Tuning the volume per atom of TiHgSbN (P3m1) by pressure

This search looks for the pressure at which the volume per atom of TiHgSbN (P3m1) hits 21.2 Å³ to within 0.2 Å³, using PBE as implemented in VASP 6.6.1. Calculations can be done at 0, 2, 4, 6 and 8 GPa, and at no other setting.

Our first setting is 4 GPa. It gives 22.0 Å³.

The current result is too high. It helps to recall that pressure lowers the volume per atom. Following that, we moved to 6 GPa, with a result of 21.3 Å³. That is close enough to 21.2 Å³ to count, so the search ends after two runs.